# Finding the strain along [111] under uniaxial stress that gives Ba2ZrSnO6 (Fm-3m) a chosen mean nearest-neighbour distance

At which strain along [111] under uniaxial stress does the mean nearest-neighbour distance of Ba2ZrSnO6 (Fm-3m) reach 2.235 Å, within 0.001 Å? Calculations with PET-OMAD-S in UPET 0.3.1 answer this. We are restricted to the settings -1.5, -0.75, 0, +0.75 and +1.5 %, since these are the only ones for which calculations can be run.

The search starts at +0.75 %, where the calculation gives 2.246 Å. The value so far is too high. Since stretching a crystal usually moves its atoms apart, the next setting lies on the side that corrects this, and it is 0 %. It gives 2.245 Å.

This is closer, but not yet close enough. Going further in the same direction, to -0.75 %, we obtain 2.240 Å. By a linear estimate from the two latest runs the target lies at about -1.50 %, so the next run is made at -1.5 %, the nearest setting available. It gives 2.235 Å. The target of 2.235 Å is thus met within the tolerance, and the search ends.

The following table summarizes the runs just described, listed in the order in which they were made.

| strain (%) | mean nearest-neighbour distance (Å) |
|---|---|
| 0.75 | 2.246 |
| 0 | 2.245 |
| -0.75 | 2.240 |
| -1.5 | 2.235 |